Using SevenNet with SevenNet-0, the maximum zone-centre phonon frequency without LO shift was computed candidate by candidate to find which of 12 crystals that contain palladium comes to 236.5 cm⁻¹ within 5.0 cm⁻¹. The mean atomic mass is already known for every candidate and is listed below.

| candidate | structure | mean atomic mass (u) |
|---|---|---|
| CoPdRu2Si2 | P-6m2 | 71 |
| Cu2AuPd6Sn3 | Pmmm | 110 |
| CaPd5 | P6/mmm | 95 |
| Fe2Co3Pd3 | R-3m | 76 |
| Sr2MgPdO4 | P4/mmm | 46 |
| LiY3Zn2Pd2 | R-3m | 77 |
| CuPdSn2 | Pnnm | 102 |
| Co2Cu4PdPt | P4mm | 84 |
| Co3Pd | P-6m2 | 71 |
| Ni2PdPt | C2/m | 105 |
| CuPd | CsCl type | 85 |
| TiPd3Si8 | Pm-3m | 49 |

For crystals that contain palladium, earlier results indicate that the maximum zone-centre phonon frequency without LO shift is mostly lower where the mean atomic mass is higher. This relation was used to choose candidates.

The first candidate is TiPd3Si8, with a calculated maximum zone-centre phonon frequency without LO shift of 245.7 cm⁻¹. The value lies above the target. The search therefore moves to CoPdRu2Si2, whose mean atomic mass of 71 u is higher, and obtains 329.0 cm⁻¹. Contrary to the rule of thumb, the value for CoPdRu2Si2 lies further from the target, which indicates that the mean atomic mass alone does not decide the outcome. As the value is above the target, CuPd is chosen next for its higher mean atomic mass of 85 u, and it gives 194.6 cm⁻¹. Next, Co2Cu4PdPt is chosen, since its mean atomic mass of 84 u lies nearest to 81 u, where a straight line through the last two results meets the target. It gives 236.4 cm⁻¹. Because this result lies within the tolerance, this crystal is the one sought, identified after four runs.